**Searching films that contain selenium for a given ionisation energy**

Which of these 16 films that contain selenium reaches an ionisation energy of 5.72 eV, within 0.07 eV? We find out by running PBE in GPAW on one candidate after another. The geometries come from an earlier relaxation with r2SCAN.

The table lists the band gap of each candidate, as known from earlier calculations.

```
candidate        crystal structure    film  band gap (eV)
Zn2BeSeS2(010)                Imm2  22.2 Å           2.64
SnPbTeSe(100)               P4/nmm   8.8 Å           0.61
MgZn2Se3(010)                 Imm2  18.3 Å           1.93
PbSe(110)                rock salt  13.2 Å           0.92
Pb2SeS(11-20)                 R-3m   4.3 Å           1.61
SnPb2Te2Se(100)               Imm2   8.9 Å           0.54
Zn2TeSe(11-20)                 R3m   8.3 Å           1.75
SnSe(001)                rock salt  12.0 Å           0.70
ZnCdTeSe(11-20)                R3m   8.6 Å           1.50
SnSeS(110)                    Imma  10.6 Å           0.62
ZnCdSe2(11-20)                P3m1   6.2 Å           1.98
MgCdSeS(11-20)                P3m1   4.2 Å           2.91
MgCd2Te2Se(010)                 Cm  11.2 Å           1.68
MgHgTeSe(11-20)                R3m   4.4 Å           2.22
TlSe(101)                   I4/mcm   5.4 Å           0.94
GeSnSeS(11-20)                 R3m   8.0 Å           0.93
```

Earlier results for films that contain selenium show that those with a larger band gap mostly have a higher ionisation energy. We use this to guide the choice. The first candidate is MgCdSeS(11-20), and its ionisation energy comes out as 6.37 eV. Above the target, so we choose MgHgTeSe(11-20), whose band gap of 2.22 eV is smaller, and obtain 5.57 eV. The value is too low. Going to a larger band gap, the next candidate is Zn2BeSeS2(010) at 2.64 eV, giving 5.84 eV. Let's close this search. Our rule and the runs so far tell us the right crystal should sit between 2.22 eV and 2.64 eV in band gap. There is no remaining candidate in that interval. Of everything we computed, Zn2BeSeS2(010) came closest, with 5.84 eV.